At which biaxial strain in the (001) plane does LaAs (rock salt) attain a density of 6.107 g/cm³ (tolerance 0.020 g/cm³)? This is addressed with PBE calculations performed in VASP. Calculations are available only at the following settings: -3.6, -2.4, -1.2 and 0 %.

At -3.6 %, the initial calculation yields 6.365 g/cm³. The result so far is too high. Given that stretching a crystal usually lowers its density, -1.2 % is chosen next and yields 6.104 g/cm³. This lies within the tolerance, and the search ends. An interpolated value of about -1.23 % corresponds to exactly 6.107 g/cm³.